Which of 16 crystals that contain indium has a formation energy of -1.11 eV/atom, within 0.08 eV/atom? The formation energy is calculated for one candidate at a time. The calculations use r2SCAN in the unnamed code.

The mean nearest-neighbour distance of every candidate is known from earlier calculations. Here they are.

```
candidate       structure  mean nearest-neighbour distance (Å)
LiInTe2               R3m                                2.735
In2FeF4            I4/mmm                                2.277
AlGaIn2AsN3            Cm                                2.064
ZnGaIn3CdO8           R3m                                2.061
Al3In          Cu3Au type                                2.968
AlGaIn2Se3S3           P1                                2.460
InAuPdSn             P3m1                                2.753
AlGa2In3As6          P31m                                2.505
AlGa2In3As3P3        P31m                                2.478
AlIn2Sb2As           Imm2                                2.623
Ga3In3Sb2As4           Cm                                2.547
InCuAu2            P4/mmm                                2.848
In4PIO4              C2/m                                2.260
In2SeS             P4/mmm                                2.856
InCu                 R-3m                                2.763
InAuPtSn             P3m1                                2.742
```

The choice is guided by earlier results. In crystals that contain indium, the mean nearest-neighbour distance and the formation energy mostly rise together. A larger mean nearest-neighbour distance points to a higher formation energy. The search begins with In2SeS. The formation energy is -0.54 eV/atom. Too high. The next candidate needs a smaller mean nearest-neighbour distance. That is AlIn2Sb2As, at 2.623 Å. Its result is -0.30 eV/atom. This step went the wrong way. AlIn2Sb2As was chosen for its mean nearest-neighbour distance, but the result moved away. The mean nearest-neighbour distance alone does not decide. The search continues. Since the value is too high, the next candidate has a smaller mean nearest-neighbour distance: In4PIO4, with 2.260 Å. Result: -1.13 eV/atom. In4PIO4 gives -1.13 eV/atom. This meets the target of -1.11 eV/atom. The search took three runs.